**Tuning the electron affinity of Cs2PtBr6 (Fm-3m) by thickness of a film with (110) faces**

Aim of this experiment: find the thickness of a film with (110) faces that brings the electron affinity of Cs2PtBr6 (Fm-3m) to 4.76 eV (tolerance 0.03 eV). Method: PBEsol, as implemented in GPAW. No settings other than 3.8, 7.5, 11.3 and 15 Å can be used for a run.

At 11.3 Å, the first calculation gives 5.02 eV.

The result lies above the target. Since one run gives no direction, we probe at 7.5 Å and get 4.78 eV.

The target is reached within the tolerance after two runs, and the search is complete.